A band gap of 2.6 eV, within 0.1 eV, is to be found among 14 crystals of space group P-4m2. Calculations with LAK in VASP are carried out for one candidate at a time.

The table below lists the formation energy of the candidates, as obtained in earlier calculations.

```
candidate,formation energy (eV/atom)
AlInAs2,-0.50
GaIn3N4,-0.27
ScNbO4,-3.22
Zn2TeSe,-0.74
AlSbAs2,0.01
GeSn2C,0.62
ScTaO4,-3.41
Al2AsN,-0.64
Si2GeSn,0.15
SiGe2Pb,0.23
GeSnC2,0.62
Al2SbAs,-0.37
NiPd2PtGe2,-0.43
LaTaO4,-3.27
```

In earlier results for crystals of space group P-4m2, the band gap mostly falls as the formation energy rises, a higher formation energy going with a smaller band gap. This trend guides the selection. As the first candidate, AlSbAs2 is taken. Its band gap comes out as 0.0 eV. Since the value falls short of the target, a candidate with a lower formation energy is chosen, namely LaTaO4 (-3.27 eV/atom). The calculation yields 2.6 eV. The result lies within the tolerance of the target, so this is the crystal that was looked for, and the search is concluded after two runs.